Question: at which biaxial strain in the (0001) plane does the minimum optical phonon frequency of HfVN2 (P-6m2) reach 171.82 cm⁻¹, within 1.00 cm⁻¹? Calculations with PET-OMat-S in UPET answer it. The accessible settings are limited to -1.2, 0, +1.2 and +2.4 %.

The search starts at 0 %, which gives 164.79 cm⁻¹. This is too low, and one run does not show which way to go. A second run at +1.2 % gives 158.00 cm⁻¹. A straight line through the last two runs reaches the target at about −1.2 %. The nearest available setting is −1.2 %, which gives 171.80 cm⁻¹. The result is close enough to 171.82 cm⁻¹, and the search is complete after three runs.